# Crystals that contain selenium: selection by band gap

Which of 9 crystals that contain selenium has a band gap of 1.365 eV, within 0.070 eV? To answer this, the band gap is computed with PBE0, using VASP, for one candidate at a time. The crystal structures were relaxed beforehand with a different method, PBEsol. The table lists each candidate together with its mean atomic mass, which is already known.

```
candidate,structure,mean atomic mass (u)
ZnCdSe2,P-4m2,84
Zn2SeS,Pmn2_1,60
Ba4GeTe4Se,R3m,121
CdPb2SeS2,P-3m1,112
Zn5TeSeS3,C222,63
Zn3HgTe2SeS,P3m1,95
Zn2Cd2Hg2Se3S3,Pm,91
CdPb3Se4,R-3m,131
Cd4TeSe2S,P3m1,96
```

Among crystals that contain selenium, a higher mean atomic mass has mostly gone with a smaller band gap in earlier results, and the search makes use of this.

The search begins with Zn5TeSeS3, and the calculation gives 3.108 eV. This is too high, so the next candidate should have a higher mean atomic mass: CdPb2SeS2, with 112 u. It gives 1.780 eV. A straight line fitted to the previous two results reaches the target at a mean atomic mass of about 127 u. Of those not yet calculated, CdPb3Se4 (131 u) comes nearest and yields 1.377 eV. The search is complete: CdPb3Se4 gives 1.377 eV, close enough to 1.365 eV, after three runs.